Which of 10 crystals that contain tin reaches a band gap of 1.72 eV, within 0.08 eV? We answer this with TPSS in VASP 6.6.1, calculating one candidate at a time. All structures use geometries that PBE relaxed beforehand. The table below lists the mean atomic mass of each candidate, which is already known.

| candidate | structure | mean atomic mass (u) |
|---|---|---|
| Mn2CdFe4Sn | R-3m | 70.5 |
| SrSnN2 | P4/nmm | 58.6 |
| HfTiSn2O6 | Pmm2 | 56.0 |
| CsRbSnBrCl5 | Imm2 | 66.0 |
| AlCoRuSn | P4mm | 76.4 |
| Sr2TiSnO6 | P4/mbm | 43.8 |
| CdSnO3 | R-3 | 55.8 |
| SiSn | Pmma | 73.4 |
| NiCuSn2 | P-6m2 | 89.9 |
| Ni3Cu3Sn2 | Pmm2 | 75.5 |

Among crystals that contain tin, a higher mean atomic mass mostly goes with a smaller band gap, according to earlier results. The search uses this to pick candidates. The first candidate is Mn2CdFe4Sn, with a band gap of 0.00 eV. Since the value is too low, we move to a lower mean atomic mass and calculate Sr2TiSnO6 (43.8 u), which yields 2.06 eV. To bring the value down, the next candidate is CdSnO3, with a higher mean atomic mass of 55.8 u. It gives 1.07 eV. The results so far and the search rule suggest that the wanted crystal should have a mean atomic mass between 43.8 u and 55.8 u. No untried candidate falls in this range, so the search stops here. Across three runs, the closest value is 2.06 eV, for Sr2TiSnO6.